Crystals of space group R-3m that contain sulfur screened for a given isotopically pure lattice thermal conductivity at 300 K

An isotopically pure lattice thermal conductivity at 300 K of 1.3 W/(m K), within 0.1 W/(m K), is looked for among 10 crystals of space group R-3m that contain sulfur. Candidates are calculated singly with PET-OMAD-S in UPET 0.3.1. For reference, Debye temperature is listed below for all candidates, taken from calculations made earlier.

```
candidate,elastic Debye temperature (K)
RbScS2,351
CsInS2,230
RbYS2,299
RbBiS2,228
NaInS2,324
KBiS2,247
RbLuS2,234
KLaS2,254
KYS2,340
InTlS2,220
```

Among crystals of space group R-3m that contain sulfur, a higher Debye temperature has mostly been found together with a higher isotopically pure lattice thermal conductivity at 300 K in earlier results. The choice of the next candidate was guided by this.

For RbYS2, the first candidate, an isotopically pure lattice thermal conductivity at 300 K of 4.2 W/(m K) is calculated.

Too high a value is found, so the search moves to a lower Debye temperature. For InTlS2, with 220 K, 1.3 W/(m K) is obtained.

The target of 1.3 W/(m K) is met within the tolerance, so this crystal is the one that was looked for.